Which of 10 tantalum-doped crystals reaches a substitution energy of -1.55 eV, within 0.09 eV? To answer this, the substitution energy is computed with PBE in Quantum ESPRESSO for one candidate at a time.

Earlier calculations already provide the change in volume per atom for every candidate, and these values are collected in the following table.

```
candidate	crystal structure	defect	change in volume (%)
Nb	bcc	Ta-doped, cell of 32 atoms	0.0
NbBiO4	P2/c	Ta-doped, cell of 24 atoms	0.4
ReWO6	P4/mmm	Ta-doped, cell of 32 atoms	1.0
Al4W	I4/m	Ta-doped, cell of 25 atoms	1.2
BaTiO3	R3m	Ta-doped, cell of 35 atoms	-1.4
WMoO6	P4/nmm	Ta-doped, cell of 32 atoms	0.6
Ir3WO8	Immm	Ta-doped, cell of 24 atoms	1.3
HfTiSi4	P2/c	Ta-doped, cell of 24 atoms	0.2
V	bcc	Ta-doped, cell of 32 atoms	1.2
ScAg	CsCl type	Ta-doped, cell of 32 atoms	-0.9
```

Earlier results for tantalum-doped crystals indicate that a larger change in volume per atom mostly goes with a lower substitution energy, and the workflow uses this to choose among the candidates.

The search starts with Ta-doped Ir3WO8, and the calculation gives -5.85 eV. The result falls short of the target, so the search moves to Ta-doped Nb, whose change in volume per atom of 0.0 % is smaller. It gives -0.01 eV. A linear estimate based on the last two results points to a change in volume per atom of about 0.3 %, so Ta-doped HfTiSi4, whose change in volume per atom of 0.2 % is nearest among those left, is calculated next. It gives 0.11 eV. Contrary to the rule of thumb, Ta-doped HfTiSi4 lands further from the target, so the change in volume per atom cannot be the only factor. The search goes on. With the last result too high, Ta-doped ReWO6 is chosen next for its larger change in volume per atom of 1.0 %. Its calculation gives -1.51 eV. This crystal is therefore the one the search was looking for, and the search ends after four runs.